Using PBE in VASP 6.6.1, we search for the share of As replaced by Sb that brings the lattice parameter b of Al5GaAs6 (Pmm2) to 12.91 Å, accepting any result within 0.05 Å. The calculations can be done at 0, 33.3, 66.7, 83.3 and 100 % and at no other settings.

Our first calculation was done at 100 %. It gives 13.23 Å.
The first run already used the setting at the end of the range, and its value came out too high. Only settings on one side remain, so the next run used 66.7 %, which gave 12.88 Å.
The value is within the tolerance, and we stopped the search at this point, after two runs in total.